Reaching a target band gap in ZrO2 (P2_1/c) by adjusting the strain along [100] under uniaxial stress

The question is at which strain along [100] under uniaxial stress the band gap of ZrO2 (P2_1/c) reaches 4.175 eV, within 0.005 eV. Calculations with r2SCAN in the unnamed code are used to answer it. Runs can be carried out at -2.4, -1.2, 0, +1.2 and +2.4 %, and at no other setting.

The first setting tried is -2.4 %. It gives 4.205 eV. The first run used an extreme setting, and its value was too high. Only settings on one side therefore remain. The next run uses 0 %. It gives 4.155 eV. A linear estimate based on the two most recent runs gives about -1.0 %. The nearest setting available is -1.2 %, and the result there is 4.175 eV. The target of 4.175 eV is thus met within the tolerance. The search ends after three runs.